The aim is to find the biaxial strain in the (110) plane at which the mean nearest-neighbour distance of Al2Ni3Cu3 (P-4m2) reaches 2.469 Å, within 0.001 Å. Calculations with PBEsol in the unnamed plane-wave code are used to answer this. Runs can be performed at -1.5, -1, -0.5 and 0 %, and at no settings in between.

At 0 %, the first calculation gives a value of 2.481 Å. At this point the result is too high. It is known that stretching a crystal usually moves its atoms apart. This points the search toward -0.5 %, where the value is 2.475 Å.

From the last two runs, a linear estimate puts the target at about -1.00 %. The closest setting available is -1 %, and there the result is 2.469 Å. This is within the tolerance of the target, so the search ends here.